The question here is which strain along [1-100] under uniaxial stress sets the band gap of WMoO4 (P-6m2) to 0.51 eV, within 0.01 eV, and we answer it with PBEsol calculations in Quantum ESPRESSO. We use crystal structures that were relaxed beforehand with PBE+D3(BJ). Only the settings -1, -0.5, 0, +0.5 and +1 % are open to calculation.

The first run, at 0 %, gives 0.43 eV. This lies below the target, and a single run does not show which way to go, so we make a second run at +1 %, which gives 0.37 eV. A straight line through the two latest results crosses the target near −1.33 %. We therefore calculate at −1 %, the nearest setting, and get 0.51 eV. The result meets the target within the tolerance, and the search stops after three runs.